**Band gap of CaZn3O4 (Amm2) versus biaxial strain in the (010) plane: search for a target value**

For CaZn3O4 (Amm2), the biaxial strain in the (010) plane giving a band gap of 1.494 eV (within 0.010 eV) is determined by LDA calculations in SIESTA. Only the settings -2, -1, 0 and +1 % are accessible to the calculations.

Starting at 0 %, the result is 1.384 eV.

The value is too low. With a single run the direction is unclear, so a second run is made at -2 %. It gives 1.528 eV.

The target lies between the results at -2 % and 0 %, so -1 % is tried next. It gives 1.464 eV.

Settings -2 % and -1 % are neighbours, and their results lie on either side of the target, 1.494 eV. Neither is within tolerance, so no setting qualifies. The closest result is 1.464 eV, for -1 %, and a straight line between the two reaches the target at about -1.5 %.